The target is a product of resistivity and mean free path of 8.153 ×10⁻¹⁶ Ω m² ± 0.020 ×10⁻¹⁶ Ω m² for W (bcc). The required pressure is found from PBE+rVV10L runs in VASP 6.6.1. The accessible settings are restricted to 0, 2, 4 and 6 GPa.

A first calculation at 0 GPa yields 8.394 ×10⁻¹⁶ Ω m². The opening run at an extreme setting came out too high, which leaves settings on one side only. At 2 GPa, the value is 8.285 ×10⁻¹⁶ Ω m². A linear estimate from the last two runs points to about 4.4 GPa. We run the nearest setting, 4 GPa, and obtain 8.210 ×10⁻¹⁶ Ω m². From a straight line through the last two points, the target lies near 5.5 GPa. The run at 6 GPa, closest to it, yields 8.121 ×10⁻¹⁶ Ω m². Between the adjacent settings 4 GPa and 6 GPa, the result crosses the target of 8.153 ×10⁻¹⁶ Ω m² without either falling within tolerance. 6 GPa is closest, with 8.121 ×10⁻¹⁶ Ω m². Linear interpolation gives about 5.3 GPa.